# Strain along [010] under uniaxial stress needed to reach a target transverse strain in Al4SbAsP2 (Pmm2)

Using GFN1-xTB in tblite, we determine at which strain along [010] under uniaxial stress the transverse strain of Al4SbAsP2 (Pmm2) comes to -0.6 %, within 0.1 %. The data set covers the settings -2, -1, +1 and +2 % and no others.

The search starts at +1 %, and the value there is -0.3 %. The value so far is too high. Since a crystal that is stretched in one direction usually shrinks across it, the next setting to try is +2 %, which gives -0.6 %. This is within the tolerance, so the search ends here.